# Finding the biaxial strain in the (11-20) plane at which MgZn3O4 (P3m1) reaches a target strain normal to the plane

Calculations with PET-OMat-S in UPET 0.3.1 were used to determine the biaxial strain in the (11-20) plane at which MgZn3O4 (P3m1) attains a strain normal to the plane of 2.6 %, within 0.2 %. Only the settings -2.4, -1.2, +1.2 and +2.4 % are accessible in the present set of runs.

The first run, at +2.4 %, gives −2.2 %. At this stage the result was too low. It is known that a crystal that is stretched in a plane usually gets thinner across it, so −1.2 % was chosen next, giving 1.3 %. At −2.4 %, the setting closest to the linear estimate of −2.5 %, the result is 2.6 %. Since this result is within the tolerance, no further runs were needed. In total, the search took three runs.